**Finding the biaxial strain in the (0001) plane that gives ScZnAlO4 (R3m) its wanted mean nearest-neighbour distance**

This search asks at which biaxial strain in the (0001) plane ScZnAlO4 (R3m) reaches a mean nearest-neighbour distance of 1.925 Å, within 0.001 Å. LAMMPS 22 Jul 2025 with rigid-ion Morse supplies the values. The available runs use -3.6, -2.4, -1.2 and 0 %, and nothing lies in between.

The first run, at 0 %, gives 1.928 Å.

So far the value is too high. We know that stretching a crystal usually moves its atoms apart. This points to −2.4 % as the next setting, and it yields 1.920 Å.

A straight line through the last two runs reaches the target at about −0.9 %. The nearest available setting is −1.2 %, and it gives 1.925 Å.

This lies within the tolerance, so the search stops after three runs.